At what biaxial strain in its plane does NbWTe2S2 (single layer) reach a mean nearest-neighbour distance of 2.5179 Å, to within 0.0005 Å? To find out, we run PBEsol calculations in GPAW at several settings. Calculations are possible at -1, -0.5, 0, +0.5 and +1 %, and at no other settings.

The first run, at 0 %, gives 2.5128 Å.

The current result is too low. It is known that stretching a crystal usually moves its atoms apart, so the search continues with +0.5 %. This gives 2.5155 Å.

A linear estimate from the last two runs suggests +0.94 %. The nearest setting on offer is +1 %, and it gives 2.5180 Å.

That is close enough to 2.5179 Å, and the search ends after three runs.